**Selecting from crystals of space group P3m1 that contain selenium by bulk modulus**

Which of 11 crystals of space group P3m1 that contain selenium has a bulk modulus of 51 GPa, within 1 GPa? The bulk modulus is calculated for one candidate at a time with PET-OMAD-S in UPET. For each candidate, the mean nearest-neighbour distance from earlier calculations is given in the table below.

| candidate | mean nearest-neighbour distance (Å) |
|---|---|
| MgZn2SeS2 | 2.3743 |
| MgCd2SeS2 | 2.5013 |
| Cd3TeSeS | 2.6063 |
| Cd4Hg2Se5S | 2.6133 |
| Zn3HgSeS3 | 2.3639 |
| Cd2HgSe3 | 2.6379 |
| Zn3BeSeS3 | 2.2498 |
| Zn2Hg2SeS3 | 2.4173 |
| Cd5HgSeS5 | 2.5363 |
| Zn3CdSeS3 | 2.3674 |
| MgHg2SeS2 | 2.5124 |

For crystals of space group P3m1 that contain selenium, earlier results indicate that the bulk modulus is mostly lower when the mean nearest-neighbour distance is larger. The search makes use of this. The first candidate is MgZn2SeS2, with a bulk modulus of 63 GPa. Because this is too high, the search moves to Cd5HgSeS5, a crystal with a larger mean nearest-neighbour distance of 2.5363 Å. Its result is 58 GPa. Since the result is too high, the next candidate should have a larger mean nearest-neighbour distance. We choose Cd2HgSe3, with 2.6379 Å, and obtain 51 GPa. This value agrees with the target of 51 GPa within the tolerance, so this crystal is the one looked for.